# HfTiPb2O6 (P4mm) and biaxial strain in the (001) plane: a step-by-step search for a wanted mean nearest-neighbour distance

Here we search for the biaxial strain in the (001) plane that brings the mean nearest-neighbour distance of HfTiPb2O6 (P4mm) to 2.0683 Å, to within 0.0010 Å. Each trial is a calculation with PBE in VASP. Only -0.8, 0, +0.8 and +1.6 % are available as settings for the runs, and any answer must be chosen from among them.

Our first calculation, at 0 %, yields 2.0781 Å. With a value that is too high, we can use what physics tells us to pick the next setting. In this case stretching a crystal usually moves its atoms apart, which points toward −0.8 %, and that setting gives 2.0690 Å. This is close enough to 2.0683 Å to count as a match, so no further runs are needed. In total we made two runs.